Search over share of Bi replaced by Zn for a wanted film height of Bi2Te3 (sheet)

Calculations with r2SCAN in VASP 6.6.1 determine the share of Bi replaced by Zn that brings the film height of Bi2Te3 (sheet) to 7.619 Å within 0.007 Å. Of all settings, only 0, 7.14, 12.5 and 25 % can be used for runs.

At 7.14 % the value is 7.602 Å. The result is too low, but a single run does not give the direction. At 0 %: 7.538 Å. That step moved away from the target. At 12.5 %, on the other side, the result is 7.622 Å. That matches 7.619 Å within tolerance, and the search stops here, after three runs.